Finding the biaxial strain in the (001) plane that gives Zr2HfTiO8 (Cmmm) a set minimum direct gap

We look for the biaxial strain in the (001) plane that brings the minimum direct gap of Zr2HfTiO8 (Cmmm) to 4.178 eV, to within 0.004 eV, with HSE06 calculations run in VASP. All crystal structures had been relaxed with PBE before these calculations. No setting other than -3, -2, -1 and 0 % can be run.

Starting point: 0 %, giving 4.156 eV. Since the first run, at an extreme setting, came out too low, the search can only move in one direction. −1 % is next and yields 4.179 eV. That meets the target 4.178 eV within the tolerance. Search complete after two runs.